Which pressure gives RuMoN2 (R-3m) a lattice parameter c of 13.3912 Å? We accept any result within 0.0070 Å. To find out, we run r2SCAN calculations in GPAW 26.7.0. Keep in mind that only a few settings are available. They are 0, 2, 4, 6 and 8 GPa.

We begin at 0 GPa. The first run gives 13.5055 Å. The current value is too high. Here the physics helps, since pressure usually shortens the lattice parameters. The next setting is therefore 4 GPa. It gives 13.4291 Å. Draw a straight line through the last two runs. It reaches the target at about 6.0 GPa. The nearest available setting is 6 GPa, which gives 13.3925 Å. This value lies within the tolerance. The search ends after three runs.